Finding the pressure that sets the lattice parameter c of LaLuMgO4 (I4mm)

Goal: the pressure where LaLuMgO4 (I4mm)'s lattice parameter c comes to 11.9685 Å, within 0.0100 Å. Calculations are done with PBEsol in VASP 6.6.1. The choice of setting is limited to 0, 3, 6, 9 and 12 GPa.

The first run is at 6 GPa. It gives 11.8566 Å. At this point the value is too low. The next setting follows from a known fact: pressure usually shortens the lattice parameters. So we take 3 GPa. This gives 11.9114 Å. Draw a straight line through the last two results. It meets the target near -0.1 GPa. So the next run is at 0 GPa, which gives 11.9706 Å. This meets the target 11.9685 Å. No further runs are needed.